The question is which of 12 crystals of three elements has a band gap of 4.217 eV, to within 0.100 eV. To answer it, we calculate the band gap candidate by candidate, using PW91 in SIESTA.

We already have the mean atomic mass for all candidates, as listed here:

```
candidate,structure,mean atomic mass (u)
HfCrFe2,P4/mmm,85.54
CdCu4S5,R3m,52.69
AlInO3,Cm,37.96
LiNbO3,R3m,29.57
Si2CN4,Aea2,17.74
WMoO5,I4mm,51.40
HfTiO4,P-4m2,48.39
SiGe5Sn6,Cm,91.96
Y3NbO7,Cmmm,42.87
Al2CoRu,I4/mmm,53.49
Mg3CdO4,Pm,31.17
CrAgS2,R3m,56.00
```

Here is a helpful pattern from earlier results: among crystals of three elements, the band gap mostly falls as the mean atomic mass rises. So we let the mean atomic mass guide our choice. We start with HfCrFe2. Its band gap comes out as 0.000 eV. That is too low, so next we try a crystal with a lower mean atomic mass: Si2CN4, whose mean atomic mass is 17.74 u. It gives 4.167 eV. This crystal matches the target of 4.217 eV, so we are done after two runs.